Exercise: find the strain along [0001] under uniaxial stress for which the transverse strain of Ge3N4 (P6_3/m) equals 0.21 % to within 0.03 %. We use PBE, as implemented in SIESTA 5.4.2. Only the settings -1.6, -0.8, +0.8 and +1.6 % are available for the calculations.

Start with a run at -0.8 %. This gives 0.15 %.

We have a value that is too low. It is known that a crystal that is stretched in one direction usually shrinks across it. That points the search toward -1.6 %. With -1.6 % we obtain 0.31 %. We cannot hit 0.21 % with any available setting. The two neighbours -1.6 % and -0.8 % bracket it, but both fall outside the tolerance. The closer one is -0.8 %, which gives 0.15 %. By linear interpolation, the target corresponds to about -1.10 %.